## Target transverse speed of sound of Si5Ge3 (P-43m): scan over share of Ge replaced by C

The question was at which share of Ge replaced by C the transverse speed of sound of Si5Ge3 (P-43m) would come to 3.785 km/s, with a tolerance of 0.050 km/s. Calculations with PET-OMAD-S in UPET 0.3.1 were used to answer it. Runs were limited to 0, 33.3, 66.7 and 100 %, and the answer was sought among these settings only.

The search began with a run at 100 % and a result of 6.039 km/s. The opening run sat at one end of the range of settings, and its result was too high. That left settings on one side only, and the run at 66.7 % that followed gave 4.530 km/s.

The change was in the right direction but too small, so we went on to 0 % and obtained 3.636 km/s. Since the target fell between the values at 0 % and 66.7 %, we chose 33.3 %, which lies between them, and obtained 3.769 km/s. This met the requirement, and no further runs were made.